At which biaxial strain in the (001) plane does the density of ZrC (rock salt) come to 6.657 g/cm³, within 0.010 g/cm³? I used PET-OMAD-S calculations in UPET 0.3.1 to find out. Only the settings 0, +0.75, +1.5 and +2.25 % are open to calculation here.

I started at 0 %, which gives 6.739 g/cm³.
So far the value is too high. Since stretching a crystal usually lowers its density, I moved to +0.75 %, which gives 6.661 g/cm³.
I accepted this value, since it lies within the tolerance, and made no further runs.